## Search over pressure for a target density in SbTe3 (R3m)

The task was to find the pressure at which the density of SbTe3 (R3m) reached 8.03 g/cm³, within 0.05 g/cm³. This was determined with PBEsol calculations in VASP. Runs were possible only at 0, 2, 4 and 8 GPa.

The search started at 0 GPa, which gave 6.94 g/cm³. Because pressure raises the density, and because the value so far was too low, the search continued with 4 GPa. This run gave 7.49 g/cm³.

The last two runs, joined by a straight line, indicated about 7.9 GPa. At 8 GPa, the closest available, the result was 8.01 g/cm³. The result met the target of 8.03 g/cm³ within the tolerance, so no further runs were made.